### Computational screening of aluminium-doped crystals by substitution energy

One at a time, 15 aluminium-doped crystals are calculated with r2SCAN in the unnamed code until one gives a substitution energy of 1.07 eV within 0.20 eV. From earlier calculations, the change in volume per atom of every candidate is already known and is given in the following table.

```
candidate,crystal structure,defect,change in volume (%)
Ga3InCu4O8,P2/m,"Al-doped, cell of 32 atoms",-1.018
CdP2,Pna2_1,"Al-doped, cell of 24 atoms",-1.724
Ge3Sn,P3m1,"Al-doped, cell of 36 atoms",-0.007
Nb5Si3,P6_3/mcm,"Al-doped, cell of 32 atoms",0.645
Si9Sn,R3m,"Al-doped, cell of 40 atoms",-1.109
Si3Sn2,R-3m,"Al-doped, cell of 30 atoms",-1.402
NbReSi,P-62m,"Al-doped, cell of 27 atoms",0.599
WN,WC type,"Al-doped, cell of 36 atoms",-0.697
Pt2Bi2O7,Fd-3m,"Al-doped, cell of 44 atoms",-1.451
Si2GeSnC2,P3m1,"Al-doped, cell of 36 atoms",-0.095
MoSi2,I4/mmm,"Al-doped, cell of 27 atoms",0.590
Si7Ge2C,Cm,"Al-doped, cell of 40 atoms",0.281
Ru2B3,P6_3/mmc,"Al-doped, cell of 40 atoms",2.427
Hf2Ge,I4/mcm,"Al-doped, cell of 24 atoms",0.605
Si2Ge3Sn5,R3m,"Al-doped, cell of 30 atoms",-1.503
```

Among aluminium-doped crystals, a larger change in volume per atom has mostly gone with a higher substitution energy in earlier results. The choice of candidates follows this trend.

Starting with Al-doped WN yields -1.99 eV.

Next is Al-doped Nb5Si3, whose change in volume per atom of 0.645 % is larger. Its result is 1.01 eV.

This crystal is the one sought, and the search ends after two runs.